Which of these 12 crystals that contain calcium has an elastic constant C12 of 93.8 GPa, within 3.0 GPa? We'll check them one by one, using SevenNet-l3i5 in SevenNet 0.13.0.

The table below shows the formation energy for each candidate. We have these from earlier calculations.

```
candidate    structure  formation energy (eV/atom)
SrCaCu2Se4      P4/mmm                     -0.9422
CaAsO3           Fm-3m                     -1.8064
Ca3Ga            Fm-3m                     -0.1468
BaCaTi2O6         P4mm                     -3.0884
CaSiB12         P4/mmm                      0.0211
Na3CaYSe4        P-43m                     -1.2804
Ca6MgTl           R-3m                     -0.0857
CaCN2             R-3m                     -0.9584
Ca3Ag2          P4/mbm                     -0.2967
CaPb3       Cu3Au type                     -0.3223
Ca3ZnO4          Pm-3m                     -2.4863
CaZrTi2O6        Fm-3m                     -2.6946
```

For crystals that contain calcium, a higher formation energy mostly goes with a lower elastic constant C12. That is what earlier results show. So it guides our choice.

Let's begin with Na3CaYSe4. We get 24.3 GPa. Below target. Next is BaCaTi2O6, whose formation energy is lower, at -3.0884 eV/atom. We get 112.7 GPa. Linear estimate: a formation energy of about -2.7018 eV/atom. Closest remaining: CaZrTi2O6, at -2.6946 eV/atom. Value: 95.6 GPa. That is close enough to 93.8 GPa. We are done after three runs.